## Cs5AgSe3 (P-62m): setting the density by changing the share of Se replaced by S

At which share of Se replaced by S does the density of Cs5AgSe3 (P-62m) reach 3.91 g/cm³, within 0.01 g/cm³? Calculations with PBE in GPAW answer this. Only the values 0, 33.3, 66.7 and 100 % can be sampled in the calculations.

At 33.3 %, the first run gives 3.86 g/cm³.

The value is too low. With one run, the direction is not yet known. A second run at 66.7 % gives 3.81 g/cm³.

The direction was wrong. A run on the other side, at 0 %, gives 3.90 g/cm³.

This result lies close enough to the target of 3.91 g/cm³. The search stops after three runs.

Below is the full list of runs, in the order in which they were made.

| share replaced (%) | density (g/cm³) |
|---|---|
| 33.3 | 3.86 |
| 66.7 | 3.81 |
| 0 | 3.90 |